Which pressure brings the volume per atom of Hf3GeO8 (Cmmm) to 10.01 Å³? We accept anything within 0.02 Å³. To find out, we run PBEsol in VASP 6.6.1. The catch is that runs exist for 0, 3, 6, 9 and 12 GPa and for nothing in between.

The first run is at 12 GPa. It gives 9.80 Å³. Right now we are too low. From physics, pressure lowers the volume per atom. So the next run should use 6 GPa. That run gives 10.00 Å³. This meets the target 10.01 Å³ within the tolerance. No more runs are needed.